# Finding the biaxial strain in the (001) plane at which HfTiPb2O6 (Fm-3m) reaches a given mean nearest-neighbour distance

Problem: find the biaxial strain in the (001) plane for which the mean nearest-neighbour distance of HfTiPb2O6 (Fm-3m) equals 2.174 Å within a tolerance of 0.001 Å. Calculations use SevenNet-l3i5 in SevenNet 0.13.0. Consider only 0, +0.75, +1.5 and +2.25 %, since runs at any other setting are not possible here.

At 0 %, the calculation yields 2.169 Å.

With the value too low, the next setting is chosen on the side indicated by the fact that stretching a crystal usually moves its atoms apart. This is +0.75 %, and the result is 2.171 Å.

Right direction, too small a step. At +1.5 % the calculation gives 2.174 Å.

The result is within the tolerance of the target value, so no further run is needed. The search took three runs.